The question is what strain along [001] under uniaxial stress brings the density of NbW3Se8 (Imm2) to 9.040 g/cm³, give or take 0.010 g/cm³. It is settled by PBE+D3(BJ) calculations in VASP. Runs are possible only at -4.5, -3, -1.5 and 0 %.

At 0 %, the first calculation gives 8.782 g/cm³. The value so far is too low. Since stretching a crystal usually lowers its density, the next setting is -1.5 %, on the side this points to. It gives 8.870 g/cm³. Drawing a straight line through the last two results puts the target near -4.4 %. At -4.5 %, the nearest available, the value is 9.040 g/cm³. That meets the target of 9.040 g/cm³ within the tolerance, so no further runs are needed.